**Selecting from crystals that contain lutetium a crystal of given volume per atom**

Which of 12 crystals that contain lutetium has a volume per atom of 13.9 Å³, within 0.5 Å³? Calculations with PBEsol in GPAW 26.7.0 answer this, one candidate at a time.

The mean atomic mass is already known for every candidate and is listed in the table below.

```json
[
  {"candidate": "LuOs2Si2", "structure": "I4/mmm", "mean atomic mass (u)": 122.3},
  {"candidate": "Lu2Ti2O7", "structure": "Fd-3m", "mean atomic mass (u)": 50.7},
  {"candidate": "RbLuO2", "structure": "R-3m", "mean atomic mass (u)": 73.1},
  {"candidate": "LuVO4", "structure": "I4_1/a", "mean atomic mass (u)": 48.3},
  {"candidate": "LaLuAl2O6", "structure": "R32", "mean atomic mass (u)": 46.4},
  {"candidate": "LuAlNiRe", "structure": "F-43m", "mean atomic mass (u)": 111.7},
  {"candidate": "LuInAg2", "structure": "Heusler", "mean atomic mass (u)": 126.4},
  {"candidate": "LuIn3", "structure": "Cu3Au type", "mean atomic mass (u)": 129.9},
  {"candidate": "Cs2LuAgI6", "structure": "Fm-3m", "mean atomic mass (u)": 131.0},
  {"candidate": "Lu2YAlO6", "structure": "I4/m", "mean atomic mass (u)": 56.2},
  {"candidate": "LuVO3", "structure": "Imma", "mean atomic mass (u)": 54.8},
  {"candidate": "LuYN2", "structure": "P-3m1", "mean atomic mass (u)": 73.0}
]
```

The candidates are chosen with a rule drawn from earlier results for crystals that contain lutetium, in which those with a higher mean atomic mass have mostly shown a larger volume per atom.

The search starts with Cs2LuAgI6, and the result is 41.1 Å³. As the last result is too high, we move to LaLuAl2O6, whose mean atomic mass is lower at 46.4 u, and obtain 10.5 Å³. Joining the last two results by a straight line suggests a mean atomic mass of about 55.8 u for the target. Among the crystals not yet calculated, Lu2YAlO6, with 56.2 u, lies nearest, and its result is 11.8 Å³. Taking the last two results as lying on a straight line, one expects the target near a mean atomic mass of 72.0 u. We therefore calculate LuYN2, whose mean atomic mass of 73.0 u is the closest left, and obtain 13.6 Å³. That agrees with 13.9 Å³ within the tolerance, so this crystal is the one we were looking for.